At which biaxial strain in the (010) plane does the mean nearest-neighbour distance of SrTiAl2O6 (Imm2) come to 1.8922 Å? The answer is found by calculations with rigid-ion Morse in LAMMPS. A deviation of up to 0.0010 Å is accepted. Calculations are restricted to the settings -3, -2, -1 and 0 %.

Run one uses 0 %. It yields 1.9087 Å.

The value so far is too high. Since stretching a crystal usually moves its atoms apart, the next setting is taken from the side this points to. That setting is -2 %. It gives 1.8916 Å. This value lies within the tolerance. The search is complete after two runs.